**Ga2AsP (P3m1): biaxial strain in the (10-10) plane for a specified minimum optical phonon frequency**

The biaxial strain in the (10-10) plane that brings the minimum optical phonon frequency of Ga2AsP (P3m1) to 56.5 cm⁻¹ ± 0.4 cm⁻¹ is sought, using PBEsol in VASP. Permitted settings for the runs are -3, -2, -1 and 0 %. Intermediate values are not available.

Starting at 0 % gives 61.8 cm⁻¹. The first run already used a setting at the end of the range, and its value came out too high. That leaves only the settings on one side of it, so the next run uses -2 %. It gives 56.8 cm⁻¹. The result lies within the tolerance, and no further runs are needed.